Target shear modulus among crystals of space group P6_3/mmc

Candidates are taken from 11 crystals of space group P6_3/mmc and calculated one by one with UPET at the PET-OMat-S+D3(BJ) level, until one has a shear modulus within 0.9 GPa of 15.8 GPa. Table: mean nearest-neighbour distance per candidate, from earlier calculations.

\begin{tabular}{lr}
\hline
candidate & mean nearest-neighbour distance (Å) \\
\hline
WMo3S8 & 2.399 \\
SrReH9 & 1.771 \\
WSe2 & 2.535 \\
CaReH9 & 1.757 \\
KHgSb & 3.113 \\
InS & 2.535 \\
MoSe2 & 2.526 \\
WS2 & 2.407 \\
NaBeBi & 2.747 \\
CsHgSb & 3.235 \\
InSe & 2.662 \\
\hline
\end{tabular}

In earlier results for crystals of space group P6_3/mmc, mean nearest-neighbour distance and shear modulus mostly move in opposite directions: a larger mean nearest-neighbour distance means a lower shear modulus. This informs which candidate is tried. First calculated: WMo3S8, with a shear modulus of 36.7 GPa. Since the value is above the target, CsHgSb is chosen for its larger mean nearest-neighbour distance (3.235 Å). Result: 12.8 GPa. A straight line through the last two results puts the target at a mean nearest-neighbour distance of about 3.130 Å. Of the candidates left, KHgSb comes nearest, at 3.113 Å, and it gives 15.0 GPa. This crystal fits the search, which ends after three runs.